Which of 10 crystals that contain tantalum had a density of states near the Fermi level of 0.20 states/eV per atom, within 0.01 states/eV per atom? The density of states near the Fermi level was calculated for one candidate at a time with HSEsol in the unnamed code. Before these calculations, the crystal structures had been relaxed with r2SCAN. For each candidate, the mean atomic mass was known beforehand:

```
candidate          mean atomic mass (u)
TaWSi2Ge2 (Amm2)                     94
TiTaAlC (P-6m2)                      67
TaPd2 (I4/mmm)                      131
TaRu3Si2 (P4/mmm)                    90
Ta2Ni3 (P4/nmm)                     108
ZrTaAlC (P-6m2)                      78
TaPd3Rh5 (Imm2)                     113
HfTaAlC (P-6m2)                     100
Y4TaN5 (I4)                          61
TaSiP (P4/nmm)                       80
```

For crystals that contain tantalum, earlier results suggested that a higher mean atomic mass usually meant a higher density of states near the Fermi level, so the search followed that lead.

The search began with Ta2Ni3, which gave 0.33 states/eV per atom. Since the value was above the target, TaRu3Si2 was tried next, with a lower mean atomic mass of 90 u. The result was 0.41 states/eV per atom. With TaRu3Si2, the result drifted away from the target, showing that the mean atomic mass was not the whole story. The search carried on. With the result too high, the next pick was Y4TaN5, whose mean atomic mass was lower at 61 u. It gave 0.20 states/eV per atom. That was close enough to 0.20 states/eV per atom, so this crystal was the one the search had been looking for. It took three runs.